**Searching films that contain fluorine for a given electron affinity**

Calculations with PBEsol in GPAW 26.7.0 are run on 10 films that contain fluorine in turn. The aim is an electron affinity of 3.90 eV. The tolerance is 0.20 eV. Earlier calculations provide the starting data. The table lists the band gap for each candidate.

```
candidate           crystal structure                     film  band gap (eV)
CaHF(110)                half-Heusler                    7.6 Å           3.99
NaAgH2F4(010)                    C2/m                    8.8 Å           2.66
BaZnAsF(100)                   P4/nmm                    6.3 Å           0.60
Ca6Zn4S5F10(11-20)                  –  10 Å, Zn at the surface           2.51
NaZnF3(001)                      Pnma                    5.4 Å           3.88
SrZnAsF(100)                   P4/nmm                    8.1 Å           1.07
CsRbNiF6(110)                   F-43m                   12.3 Å           1.50
PtF4(100)                        Fdd2                   13.9 Å           0.94
Ca2ClF3(010)                        –   7 Å, Cl at the surface           6.01
SrBrF(100)                     P4/nmm                   10.4 Å           4.26
```

Earlier results for films that contain fluorine show that those with a larger band gap mostly have a smaller electron affinity. This guides the choice of candidates. CaHF(110) is calculated first. It gives 0.91 eV. Since the value is too low, the next crystal needs a smaller band gap. CsRbNiF6(110) has a band gap of 1.50 eV. Its calculated value is 5.93 eV. A linear estimate from the last two results points to a band gap of about 2.51 eV. The closest remaining candidate is Ca6Zn4S5F10(11-20), with 2.51 eV. Its result is 3.97 eV. The target of 3.90 eV is met by this crystal. The search stops after three runs.